Goal: find the biaxial strain in the (0001) plane at which the volume per atom of YSc6N7 (R-3m) reaches 11.976 Å³, within 0.010 Å³. Calculations with PET-OMat-S in UPET are used to answer this. Available settings for the runs: -1.5, -1, -0.5 and 0 %, and no others.

First run at −1.5 %: 11.692 Å³.

Because stretching a crystal usually gives it more volume, a value that is too low means stepping toward −0.5 %. Result: 11.880 Å³.

Drawing a straight line through the two latest results puts the target at about +0.01 %, so 0 % is used as the nearest available setting. Result: 11.974 Å³.

Close enough to 11.976 Å³. Done after three runs.